This search aimed to find, among 11 crystals of two elements, one whose density came within 0.30 g/cm³ of 6.60 g/cm³. Each candidate was calculated in turn with PBE+D3 using JDFTx. For all candidates, the mean atomic mass had already been established. It is listed below.

```
candidate  structure  mean atomic mass (u)
MoSi2         I4/mmm                  50.7
SnO           P4/nmm                  67.4
HfO2        fluorite                  70.2
MnSe       rock salt                  67.0
ZrB2          P6/mmm                  37.6
SnAs       rock salt                  96.8
CaSi2           R-3m                  32.1
SiC         wurtzite                  20.0
HfC        rock salt                  95.3
PtS2       CdI2 type                  86.4
CsI        CsCl type                 129.9
```

Previous results for crystals of two elements indicated that the mean atomic mass and the density mostly rose together, with a higher mean atomic mass usually meaning a higher density. This informed the selection. Starting with CaSi2, the density was found to be 2.42 g/cm³. To bring the value up, the search moved to a higher mean atomic mass: HfO2, with 70.2 u, gave 10.81 g/cm³. The last two results, joined by a straight line, pointed to a mean atomic mass of about 51.1 u. The nearest remaining candidate, MoSi2 with 50.7 u, gave 6.35 g/cm³. It was thus the crystal the search had aimed at, and no further candidates were examined.